The aim here is to find the biaxial strain in the (001) plane at which CaTe (rock salt) has a longitudinal speed of sound of 4.138 km/s, within 0.020 km/s. The longitudinal speed of sound was calculated with PBEsol in Quantum ESPRESSO. The setting can take only the values -1, 0, +1 and +2 %, and no other values were available for the calculations.

Starting at 0 %, we obtain 4.091 km/s. Because the value is too low and one run gives no direction, we made a second run at +2 %. This yields 3.928 km/s. Fitting a straight line to the last two points gives an estimate of about -0.6 %. The next run is at the nearest available setting, -1 %, and gives 4.167 km/s. The target of 4.138 km/s lies between the results for the neighbouring settings -1 % and 0 %, but neither result is within the tolerance. The closest is -1 %, with 4.167 km/s. A straight line between the two results reaches the target at about -0.6 %.